Calculations with PBEsol, run in VASP, were used to find the biaxial strain in the (001) plane that brings the maximum zone-centre phonon frequency without LO shift of AlGa2As3 (Imm2) to 369 cm⁻¹, allowing a deviation of 1 cm⁻¹. For this question the available runs cover -2, -1, 0, +1 and +2 % only.

The opening run is made at +1 % and comes out at 350 cm⁻¹.

That falls short of the target, but one run alone does not reveal the direction to take. A second run at +2 % yields 343 cm⁻¹.

Taking a straight line through the previous two runs, the target falls at about -1.7 %, and the closest setting that can be used, -2 %, produces 369 cm⁻¹.

The result lies within the allowed deviation from the target, so the search ends after three runs.